Among 13 crystals that contain mercury, one is sought whose formation energy lies within 0.010 eV/atom of -0.249 eV/atom. Each candidate is calculated in turn with r2SCAN+SOC in the unnamed plane-wave code.

For each candidate, the mean nearest-neighbour distance is already available from previous calculations, as follows.

```
candidate     structure  mean nearest-neighbour distance (Å)
HgPbTeS          P4/mmm                                 2.94
Zn2HgTe3     I2_12_12_1                                 2.72
ZnHgSe2          P6_3mc                                 2.51
Li2HgBi           F-43m                                 3.10
CdHgTeS            P3m1                                 2.62
ZnHgSe2              Cm                                 2.51
CdHgSnSe3          P3m1                                 2.69
MgCdHgSe3          P3m1                                 2.62
Hg3SeS2            Imm2                                 2.57
Zr4Ti4Ag3Hg        I4mm                                 2.87
Li2HgPbTe4        I-42m                                 2.77
Hg6Te3SeS2         P31m                                 2.64
CdHgTeS          P4/mmm                                 2.87
```

For crystals that contain mercury, previous results show that the formation energy is mostly higher where the mean nearest-neighbour distance is larger. The next candidate is chosen with this in mind.

1. ZnHgSe2 (Cm) is calculated first, giving a formation energy of -0.539 eV/atom.
2. This is too low, so a crystal with a larger mean nearest-neighbour distance is taken next: Li2HgPbTe4, with 2.77 Å. It gives -0.517 eV/atom.
3. Too low. Moving to a larger mean nearest-neighbour distance, the search takes HgPbTeS, whose mean nearest-neighbour distance is 2.94 Å, and obtains -0.255 eV/atom.

The crystal sought has thus been found, and the search is complete.